The question is at what pressure the volume per atom of Pd5Si3Ge2 (C2/m) reaches 14.874 Å³, to within 0.040 Å³. It is answered by calculations with PET-OMAD-S in UPET 0.3.1. For reference, the available settings are 0, 2, 4 and 6 GPa, and no others.

A first calculation at 0 GPa comes out at 15.387 Å³. Because pressure lowers the volume per atom, and the current value is too high, 4 GPa is the setting to try next. It gives 14.962 Å³. The change was in the right direction but too small, so 6 GPa, further along, is tried next. It gives 14.775 Å³. No setting hits the target. 4 GPa and 6 GPa are neighbours and 14.874 Å³ lies between their results, but neither is within the tolerance. Closest is 4 GPa at 14.962 Å³. A straight line between the two reaches 14.874 Å³ at about 4.9 GPa.

All runs so far, in the order they were made:

```json
[
  {"pressure (GPa)": 0, "volume per atom (Å³)": 15.387},
  {"pressure (GPa)": 4, "volume per atom (Å³)": 14.962},
  {"pressure (GPa)": 6, "volume per atom (Å³)": 14.775}
]
```